### Which biaxial strain in the (0001) plane gives GaN (wurtzite) the wanted band gap

Runs with HSE06@PBE in GPAW 26.7.0 determine at which biaxial strain in the (0001) plane the band gap of GaN (wurtzite) equals 2.76 eV, within 0.02 eV. The crystal structures come from a prior relaxation with PBEsol. We can run calculations only at 0, +1, +2 and +3 %.

A first run at 0 % returns 3.19 eV. An extreme setting gives the first value, and that value is too high. The search therefore continues on the one remaining side with +1 %, which returns 3.07 eV. The last two runs, joined by a straight line, point to roughly +3.6 %. At +3 %, the nearest available setting, the result is 2.76 eV. This value falls within the tolerance, and the search concludes.